Suppose we need a band gap of 7.812 eV, within 0.100 eV, and have 14 crystals of three elements to choose from. Using PBEsol in GPAW, we calculate the band gap of one candidate after another. The crystal structures were relaxed beforehand with another method, PBE. Each candidate's mean atomic mass is already available:

```
candidate  structure  mean atomic mass (u)
W2TeO9          Cmmm                    53
NaBF4           Cmcm                    18
LiInSe2         R-3m                    70
TaIrO4          Cmmm                    73
Mn3Cr3Bi2      P-6m2                    92
MgGa2O4       spinel                    33
Na3In2Cl5       C2/m                    48
TaCrO4          Cmmm                    49
AgPtMo2         Pmm2                   124
Ge2Sb2Te5         Cm                   114
Ti2CdHg      Heusler                   102
Ni3TeO6           R3                    40
LiTaO3          R-3c                    47
CsLi2I3         Immm                    88
```

In earlier results for crystals of three elements, the band gap mostly falls as the mean atomic mass rises, so a higher mean atomic mass points to a smaller band gap. This guides our choice. Starting with Na3In2Cl5, we get a band gap of 2.645 eV. Too low. We pick a crystal with a lower mean atomic mass, NaBF4 (18 u), and get 7.765 eV. So this is the crystal we wanted, found after two runs.